Goal: a mean nearest-neighbour distance of 2.5795 Å for ScS (rock salt), within 0.0009 Å, by varying the share of Sc replaced by Mn. All runs use PET-OMat-S in UPET. Runs are possible only at 0, 33.3, 66.7 and 100 %.

Starting at 0 %, the result is 2.6107 Å.
Result of the first run, at the edge of the range: too high. The search therefore moves to the only side left and runs 33.3 %, obtaining 2.5791 Å.
This is within the tolerance, so the search ends.
By interpolation, the setting for exactly 2.5795 Å is about 32.9 %.